**Finding the biaxial strain in the (001) plane that gives InBi3Se3S3 (R3m) a target density**

Question: at which biaxial strain in the (001) plane does the density of InBi3Se3S3 (R3m) come to 6.68 g/cm³, within 0.01 g/cm³? I answer it with PET-MAD-S 1.6+D3(BJ) calculations in UPET 0.3.1. Runs are possible at -2, -1, 0, +1 and +2 % only.

I start at -1 %. It gives 6.85 g/cm³.

So far the result is too high. I know that stretching a crystal usually lowers its density. That points to 0 %, and there I got 6.77 g/cm³.

A linear estimate gives about +1.1 %. I take +1 %, the nearest setting, and get 6.70 g/cm³.

Closer, not there yet. I continue to +2 % and get 6.64 g/cm³.

There is no setting to report. The target sits between the results for the adjacent settings +1 % and +2 %, and neither is close enough. Of the two, +1 % is closer (6.70 g/cm³). On a straight line between them, 6.68 g/cm³ corresponds to about +1.3 %.

Below are all runs, in the order in which I ran them.

| strain (%) | density (g/cm³) |
|---|---|
| -1 | 6.85 |
| 0 | 6.77 |
| 1 | 6.70 |
| 2 | 6.64 |